**Tuning the mean nearest-neighbour distance of V5SiB2 (I4/mcm) by strain along [110] under uniaxial stress**

Goal: find the strain along [110] under uniaxial stress at which V5SiB2 (I4/mcm) has a mean nearest-neighbour distance of 2.184 Å, within 0.001 Å. We use r2SCAN calculations in VASP 6.6.1. Values are available at 0, +1, +2 and +3 %. Other settings have no entries.

The search begins at 0 %, with a result of 2.177 Å. Because stretching a crystal usually moves its atoms apart, a value that is too low calls for a move to +1 %. The run with +1 % gives 2.180 Å. A linear estimate from the last two runs gives about +2.3 %. We run at the nearest setting, +2 %, and get 2.184 Å. That is within the tolerance. In total the search took three runs.